Biaxial strain in the (110) plane and the density of GaN (zinc blende)

For GaN (zinc blende), the biaxial strain in the (110) plane is sought at which the density equals 5.83 g/cm³, with a tolerance of 0.02 g/cm³. The values are obtained from calculations with rev-vdW-DF2 in CP2K. Only the settings 0, +1, +2 and +3 % are accessible to calculation.

An initial calculation at +3 % yields 5.63 g/cm³. The result so far is too low. The relation that stretching a crystal usually lowers its density determines the side on which the search continues, and the calculation at +2 % yields 5.72 g/cm³.

According to a linear estimate from the last two runs, the target lies at about +0.8 %. The calculation is carried out at +1 %, the nearest available setting, and produces 5.80 g/cm³. Since the previous change was in the right direction but too small, the setting is advanced to 0 %, where the result is 5.89 g/cm³. No available setting reproduces the target of 5.83 g/cm³ within the tolerance. It lies between the results for the neighbouring settings 0 % and +1 %, of which +1 % comes closer, giving 5.80 g/cm³. A straight line through the two results reaches the target at approximately +0.7 %.

For reference, the runs are tabulated below in the order of their execution.

| strain (%) | density (g/cm³) |
|---|---|
| 3 | 5.63 |
| 2 | 5.72 |
| 1 | 5.80 |
| 0 | 5.89 |